Using PW91 in SIESTA, we searched for the biaxial strain in the (001) plane at which the density of TiAg (P4/nmm) came to 7.440 g/cm³, within 0.006 g/cm³. Because runs were possible at -0.75, 0, +0.75 and +1.5 % only, the search was restricted to this set of settings.

A first run was made at -0.75 %. It gave 7.486 g/cm³.

At this point the value was too high. From physics, stretching a crystal usually lowers its density. Following this, 0 % was run next and gave 7.442 g/cm³. This was within the tolerance of the target, so the search ended.